This section asks what share of Si replaced by Ge brings the density of states near the Fermi level of AlCo2Si2 (P-3m1) to 0.330 states/eV per atom. A tolerance of 0.005 states/eV per atom applies, and the calculations use r2SCAN in GPAW 26.7.0. Runs can be carried out at 0, 25, 50, 75 and 100 %, and at no other setting.

A first run at 100 % gives 0.423 states/eV per atom.

The opening run, at an outermost setting, returned a value above the target. All remaining candidates lie on one side of it. The search continues with 50 %, which gives 0.346 states/eV per atom.

The last step went the right way but not far enough. The next run is at 0 %, further on. It gives 0.320 states/eV per atom.

The last two runs define a straight line that meets the target at roughly 19 %. The setting 25 % lies closest to this. It gives 0.332 states/eV per atom.

The target of 0.330 states/eV per atom is thus met within the tolerance. The search ends after four runs.

Table 1 gathers the runs described in this section. Each row corresponds to one run, in the order performed.

| share replaced (%) | DOS within 0.4 eV of the Fermi level (states/eV per atom) |
|---|---|
| 100 | 0.423 |
| 50 | 0.346 |
| 0 | 0.320 |
| 25 | 0.332 |